The surface energy is to be 2.06 J/m², within 0.05 J/m², for one of 11 films with (10-10) faces that contain copper. Candidates are calculated singly with PBEsol, using GPAW 26.7.0.

We begin with the mean nearest-neighbour distance of each candidate, known from earlier calculations.

| candidate | crystal structure | film | mean nearest-neighbour distance (Å) |
|---|---|---|---|
| CuRu(10-10) | R-3m | 3.8 Å | 2.4592 |
| Al3Cu(10-10) | P-3m1 | 7.2 Å | 2.5471 |
| Mg2Cu3Si(10-10) | P6_3/mmc | 12.9 Å | 2.5345 |
| CoCu(10-10) | NiAs type | 8.5 Å | 2.4126 |
| CuPt(10-10) | R-3m | 3.9 Å | 2.5306 |
| CuAu3Sn4(10-10) | P-3m1 | 11.1 Å | 2.6884 |
| ZnCu5(10-10) | P-3m1 | 4.4 Å | 2.4495 |
| InCuO2(10-10) | R-3m | 3.8 Å | 1.9109 |
| Al3NiCu2(10-10) | P-3m1 | 3.6 Å | 2.4384 |
| CuAuSn2(10-10) | P-3m1 | 11.0 Å | 2.6473 |
| Cu(10-10) | hcp | 6.6 Å | 2.4693 |

For films with (10-10) faces that contain copper, earlier results show the surface energy is mostly lower where the mean nearest-neighbour distance is larger. That points the way. Candidate 1 is Mg2Cu3Si(10-10), with a surface energy of 1.39 J/m². Since the value falls short of the target, we choose a smaller mean nearest-neighbour distance: Al3NiCu2(10-10) (2.4384 Å), which gives 1.70 J/m². A straight line through the last two results puts the target at a mean nearest-neighbour distance of about 2.3268 Å. Of those left, CoCu(10-10) is nearest (2.4126 Å) and gives 2.07 J/m². That matches the target within the tolerance, and the search is complete after three runs.